# Tuning the change in volume per atom of Si7Sn (R3) by pressure

We want the pressure at which Si7Sn (R3) has a change in volume per atom of −4.08 %, with a tolerance of 0.30 %. Each run is a PBEsol calculation in VASP. Only the following settings can be used in a run: 1.5, 3, 4.5 and 6 GPa.

The first run, at 6 GPa, gives −6.48 %. The result of the first run, made at the edge of the range of settings, was below the target. This leaves settings on one side only. Of these, 3 GPa is run next, with the result −3.44 %. The target lies between the results at 3 GPa and 6 GPa. So the next run is at 4.5 GPa, which lies between them. It gives −4.98 %. The target of −4.08 % lies between the results of 3 GPa and 4.5 GPa. These two settings are neighbours, so there is nothing left to try between them, and neither result is within the tolerance. The closer result belongs to 3 GPa, at −3.44 %. By linear interpolation, the target would be reached at about 3.6 GPa.